The task is to find, among 12 crystals of three elements, a crystal whose elastic constant C11 is 277.57 GPa, to within 10.00 GPa. Each candidate is calculated in turn with SevenNet-0 in SevenNet. We begin with what is already known. Earlier calculations provide the mean nearest-neighbour distance for every candidate, and these values are collected here.

\begin{tabular}{lr}
\hline
candidate & mean nearest-neighbour distance (Å) \\
\hline
YScN2 (P4/mmm) & 2.368 \\
AlInHg (half-Heusler) & 2.922 \\
TaAsO5 (P4/nmm) & 1.743 \\
TaMoN2 (P-3m1) & 2.212 \\
CaAgAs (P-62m) & 2.856 \\
MgZnSe2 (P3m1) & 2.515 \\
Al2GaSb3 (P3m1) & 2.694 \\
AlCo3Cu4 (P3m1) & 2.505 \\
Hf2SeN2 (P-3m1) & 2.287 \\
GaIn6As7 (R3m) & 2.636 \\
CsBaH3 (cubic perovskite) & 2.763 \\
TaAlRu2 (P4/mmm) & 2.672 \\
\hline
\end{tabular}

Since earlier results for crystals of three elements show that a larger mean nearest-neighbour distance mostly goes with a lower elastic constant C11, we can use the mean nearest-neighbour distance to guide the choice.

The first candidate is MgZnSe2, with an elastic constant C11 of 75.29 GPa. As the value falls short of the target, a crystal with a smaller mean nearest-neighbour distance is chosen next. This is Hf2SeN2, at 2.287 Å, and the result is 252.79 GPa. Joining the last two results with a straight line points to a mean nearest-neighbour distance near 2.255 Å. The closest remaining candidate is TaMoN2, at 2.212 Å, which yields 552.30 GPa. After three runs, it is worth taking stock. The rule behind the search, together with the values computed so far, places the wanted mean nearest-neighbour distance between 2.212 Å and 2.287 Å. None of the candidates left to try has a value in that interval, so the search stops at this point. Of the crystals computed, Hf2SeN2 came closest, at 252.79 GPa.